This entry records a search for the strain along [100] under uniaxial stress that brings the transverse strain of NbAl2Ni9 (P4/mmm) to 0.6 %, with a tolerance of 0.1 %. Each run uses PBEsol in Quantum ESPRESSO 7.5. The settings open to calculation are limited to -1.5, -0.75, +0.75 and +1.5 %.

Starting at +1.5 %, the result is −0.5 %. At this stage the result is too low. It is known that a crystal that is stretched in one direction usually shrinks across it, so the search moved to +0.75 %, which gave −0.2 %.

A straight line through the last two runs reaches the target at about −1.25 %. The nearest available setting is −1.5 %, which gives 0.6 %. The result is within the tolerance, and no further runs are needed.